Screening crystals of space group R-3m that contain nitrogen for a target elastic constant C11

Which of 11 crystals of space group R-3m that contain nitrogen has an elastic constant C11 of 157 GPa, within 10 GPa? Runs with PBEsol in the unnamed plane-wave code test one candidate at a time.

Table: formation energy for each candidate, from earlier calculations.

| candidate | formation energy (eV/atom) |
|---|---|
| Sc2AlIn2N5 | -0.95 |
| ZnCN2 | -0.03 |
| MgZn3C4N8 | -0.19 |
| Ga3AlN4 | -0.45 |
| NbAuN2 | -0.42 |
| Ti3AlN4 | -1.74 |
| LuZrN2 | -1.96 |
| YSc2Al2N5 | -1.60 |
| Sc3N2 | -1.67 |
| HgCN2 | 0.48 |
| YGaN2 | -0.90 |

Guide for the search: in earlier results for crystals of space group R-3m that contain nitrogen, the elastic constant C11 is mostly lower where the formation energy is higher. Start with Sc3N2. The run gives 293 GPa. The result is too high. Next is a crystal with a higher formation energy: Sc2AlIn2N5, with -0.95 eV/atom. It gives 388 GPa. Sc2AlIn2N5 moved the value away from the target, against the rule of thumb. The formation energy alone does not decide the result. The search continues. A crystal with a higher formation energy is needed because the last value is too high. The choice falls on HgCN2 (formation energy 0.48 eV/atom), which gives 94 GPa. A straight line through the last two results puts the target at a formation energy of about 0.17 eV/atom. Of the candidates left, ZnCN2 comes nearest with -0.03 eV/atom, and it gives 157 GPa. The run for ZnCN2 gives 157 GPa. The target is met. Total: four runs.